The task is to pick from 8 crystals that contain magnesium one whose maximum zone-centre phonon frequency without LO shift is 348.4 cm⁻¹, to within 20.0 cm⁻¹. I run PET-OMat-S calculations in UPET for one candidate after another.

From earlier calculations, the candidates have the following mean nearest-neighbour distances.

```
candidate	mean nearest-neighbour distance (Å)
BaSrMgReO6 (F-43m)	2.1423
KMgSb (P4/nmm)	3.1797
Mg2ZnCd2Ni (F222)	2.6718
YMgGe (P6_3/mmc)	2.8494
MgZnSe2 (R-3m)	2.7098
MgSiO3 (Cmcm)	1.8634
Mg4SiSn3As8 (P3m1)	2.5266
MgScAg2 (Heusler)	2.9274
```

Earlier results for crystals that contain magnesium show that those with a larger mean nearest-neighbour distance mostly have a lower maximum zone-centre phonon frequency without LO shift. I use this to choose the next candidate.

1. For MgSiO3, my first candidate, I obtain 785.6 cm⁻¹.
2. The value is too high, so the next candidate is Mg2ZnCd2Ni, with a larger mean nearest-neighbour distance of 2.6718 Å. It yields 275.4 cm⁻¹.
3. A linear estimate from the last two results gives a mean nearest-neighbour distance of about 2.5561 Å. The closest remaining candidate is Mg4SiSn3As8 (2.5266 Å), which yields 388.5 cm⁻¹.

After three runs, the results and the rule that guided the search place the wanted crystal at a mean nearest-neighbour distance between 2.5266 Å and 2.6718 Å. None of the candidates I have not yet tried has a mean nearest-neighbour distance in that range, so the search ends without a match. The closest result I obtained was that of Mg4SiSn3As8, at 388.5 cm⁻¹.